Among 10 crystals that contain carbon, one with an effective electron mass of 0.25 mₑ (tolerance 0.05 mₑ) is sought. Each candidate is calculated separately, PBE in VASP. Known band gaps of the candidates, from earlier calculations:

| candidate | structure | band gap (eV) |
|---|---|---|
| Na2ScPCO7 | P2_1/m | 4.5 |
| Cd4CCl4 | I4/mmm | 0.4 |
| SrMgC2O6 | Pmc2_1 | 4.3 |
| Si5SnC6 | P31m | 2.5 |
| AlCuC2O6 | R-3 | 1.5 |
| LiGaC | P6_3/mmc | 1.1 |
| Si3CO8 | Fmm2 | 5.2 |
| ScAuC | P6_3mc | 0.3 |
| SrCaC2O6 | Pmc2_1 | 4.8 |
| CO2 | C2/c | 6.9 |

The choice of candidates follows a trend seen earlier for crystals that contain carbon. Those with a larger band gap mostly have a larger effective electron mass.

The first candidate is SrCaC2O6. Its effective electron mass comes out as 1.11 mₑ. Too high. Si5SnC6, whose band gap is 2.5 eV, is smaller in band gap and gives 0.40 mₑ. Linear estimate: target near band gap 2.0 eV. AlCuC2O6, at 1.5 eV, is closest among those left and gives 1.39 mₑ. The result for AlCuC2O6 moved away from the target, against the rule of thumb. Band gap is not all that counts. The search continues. To bring the value down, ScAuC is chosen for its smaller band gap (0.3 eV). Result: 0.26 mₑ. The result is close enough to 0.25 mₑ, and the search ends with this crystal.